At which biaxial strain in the (001) plane does the volume per atom of TaNbN2 (C2/m) come to 10.05 Å³, within 0.04 Å³? This is determined with PBEsol in VASP 6.6.1. Calculations are available for -3, -1.5, 0, +1.5 and +3 % only.

At 0 %, the first run yields 10.45 Å³.
So far the value is too high. -3 % is tried next, since stretching a crystal usually gives it more volume. It gives 10.04 Å³.
With this, the tolerance is satisfied. In total, two runs were made.